**Search over strain along [100] under uniaxial stress for a target mean nearest-neighbour distance of ScTaO4 (I-4m2)**

This section determines the strain along [100] under uniaxial stress for which ScTaO4 (I-4m2) has a mean nearest-neighbour distance of 1.9842 Å, with a tolerance of 0.0007 Å. The calculations were done with VASP 6.6.1 at the PBEsol level. Settings other than -3, -1.5, 0, +1.5 and +3 % cannot be run.

The search starts at 0 %, with a result of 1.9906 Å. The last value is too high. Because stretching a crystal usually moves its atoms apart, the search moves to −1.5 %. The result there is 1.9843 Å. The result is within the tolerance, so no further runs are needed. Total: two runs.